At what biaxial strain in the (0001) plane does CuIr (WC type) reach a density of 15.757 g/cm³, to within 0.020 g/cm³? Calculations with r2SCAN in GPAW can settle this. You can't pick an arbitrary value here. Runs are possible only at 0, +0.75, +1.5 and +2.25 %.

The run at 0 % is the starting point, and it yields 16.031 g/cm³. The value so far is too high. Since stretching a crystal usually lowers its density, the next setting to try is +0.75 %, and that gives 15.887 g/cm³. From the last two results, a straight line hits the target at roughly +1.43 %. The nearest setting, +1.5 %, gives 15.749 g/cm³. The result is within the tolerance around the target, which ends the search after three runs.